The question was at which share of P replaced by As the effective hole mass of AlGa2In2P5 (Cm) would be 0.090 mₑ, with a tolerance of 0.006 mₑ. It was answered by runs with PBEsol in VASP 6.6.1. Calculations could be carried out only at 0, 40, 60 and 80 %.

Starting at 60 %, the calculation returned 0.118 mₑ. With the result too high and no direction yet known, the next run was placed at 0 %. It gave 0.216 mₑ. A straight line through the last two runs reached the target at about 77 %. The nearest available setting, 80 %, gave 0.087 mₑ. The target of 0.090 mₑ was thereby met within the tolerance, and the search ended after three runs.